The question here is the biaxial strain in the (0001) plane at which ScInN2 (P3m1) attains a density of 5.432 g/cm³, within 0.008 g/cm³, and it is answered by calculations with PET-OMAD-S in UPET. Runs could be performed at -3, -2, -1 and 0 % and at no other settings.

The first run, at 0 %, gives 5.279 g/cm³. The value so far was too low. Since stretching a crystal usually lowers its density, the next run moved to -2 %, which gave 5.380 g/cm³.

On a straight line through the two latest results, the target falls at about -3.0 %, and the run at -3 %, the nearest available setting, gives 5.436 g/cm³. That result is within the tolerance, and no further runs were needed.